## Matching a wanted electron affinity across films with (001) faces

The task: find one of 8 films with (001) faces whose electron affinity is 6.1 eV, within 0.1 eV. We calculate candidates one by one with BLYP in Quantum ESPRESSO. The geometries are those relaxed with PBEsol, not with the method used for the values. The table below shows the band gap for each candidate, taken from earlier calculations.

| candidate | crystal structure | film | band gap (eV) |
|---|---|---|---|
| Sr3Cd2S5(001) | – | 15 Å, Cd at the surface | 0.406 |
| Sr3Pb2S5(001) | – | 15 Å, Pb at the surface | 1.437 |
| ScInO3(001) | C2/m | 13.1 Å | 2.795 |
| Sr3Zn2S5(001) | – | 15 Å, Zn at the surface | 0.224 |
| HfO2(001) | P2_1/c | 10.3 Å | 3.847 |
| ScAlN2(001) | I4_1/amd | 8.3 Å | 1.489 |
| Ta3N5(001) | Cmcm | 15.4 Å | 1.242 |
| SrS(001) | – | 15 Å, Sr at the surface | 2.526 |

We draw on earlier results for films with (001) faces. In these, a larger band gap mostly means a smaller electron affinity. That steers the choice.

We start with Sr3Cd2S5(001). The result is 5.4 eV. Below the target. Next comes Sr3Zn2S5(001), with a smaller band gap of 0.224 eV. It gives 6.1 eV. This crystal fits the target of 6.1 eV. We end the search here.